### Screening crystals of three elements by effective electron mass

We looked for a crystal among 10 crystals of three elements whose effective electron mass is 0.19 mₑ, within 0.02 mₑ, calculating one candidate at a time using WC in GPAW. Structures were relaxed with HSE06 first, and the properties were then calculated on those fixed structures with a different method. Earlier calculations give the following values of minimum direct gap for the candidates.

```
candidate           minimum direct gap (eV)
ZnBeTe2 (I-42d)                        2.17
TiZnO3 (I4/mcm)                        1.57
Cd6SeS5 (P-62m)                        0.34
CdTiO3 (I4/mcm)                        1.77
NbGaO4 (P2/c)                          3.26
Ca6SeS5 (P-62m)                        2.63
CsIBr2 (R-3m)                          2.22
SrAg2S2 (I4_1/amd)                     2.04
Hf3Si3N8 (C2)                          1.79
MgZn2P2 (P-3m1)                        1.13
```

Among crystals of three elements, a larger minimum direct gap has mostly gone with a larger effective electron mass in earlier results, and the search uses this. Starting with NbGaO4, the calculated effective electron mass is 1.03 mₑ. That is too high, so a crystal with a smaller minimum direct gap comes next: MgZn2P2, with a minimum direct gap of 1.13 eV. It gives 0.20 mₑ. This crystal meets the target of 0.19 mₑ and is the one we wanted. The search took two runs.